The aim is to set the biaxial strain in the (001) plane so that FeNi6Pt (P4/mmm) reaches a volume per atom of 11.193 Å³, to within 0.020 Å³. Calculations with EAM in LAMMPS are used for this. Runs are only possible at -4.5, -3, -1.5 and 0 %.

To begin, we take -3 %. This yields 10.970 Å³.

The result so far is too low. Physics gives a guide here: stretching a crystal usually gives it more volume. Following it, we choose 0 % and obtain 11.185 Å³. This meets the target of 11.193 Å³. We stop here.